To find a crystal with an effective electron mass of 0.43 mₑ (within 0.03 mₑ) among 13 crystals that contain boron, I ran r2SCAN calculations in GPAW, one candidate after another. Earlier calculations already give us the minimum direct gap for every candidate, listed here:

```
candidate    structure  minimum direct gap (eV)
InB2PN2           P3m1                     0.54
RbZn2BBr2O3        R32                     4.50
In3BP4           P-43m                     1.20
AlGa2BAs4           Cm                     0.94
NaBCl4            Cmcm                     6.56
LuScB2S6           R-3                     2.37
Al2B3As5            C2                     1.94
RbBSe3          P2_1/c                     2.00
SrAl2B2S7          R32                     2.88
GaB5As6           Pmm2                     0.68
SnPbB2O6           R-3                     4.67
Al2PbB2O7          R32                     5.16
Al2GaBN4          Pmm2                     3.62
```

Earlier results for crystals that contain boron show that those with a larger minimum direct gap mostly have a larger effective electron mass, and I used that to guide the choice.

I started with Al2PbB2O7, which came out at 1.67 mₑ. Too high, so I moved to a crystal with a smaller minimum direct gap, namely InB2PN2 (0.54 eV), which gave 0.23 mₑ. A linear estimate from the last two points suggests a minimum direct gap of roughly 1.18 eV. The closest remaining candidate is In3BP4 at 1.20 eV, which gave 0.26 mₑ. A straight line through the last two results puts the target at a minimum direct gap of about 4.94 eV. Of those left, SnPbB2O6 comes nearest with 4.67 eV, and it gave 0.51 mₑ. A linear estimate based on the last two runs points to a minimum direct gap of about 3.56 eV, so I took Al2GaBN4, whose minimum direct gap of 3.62 eV is the nearest remaining. It gave 0.40 mₑ. So this is the crystal in question, and the search ended after five runs.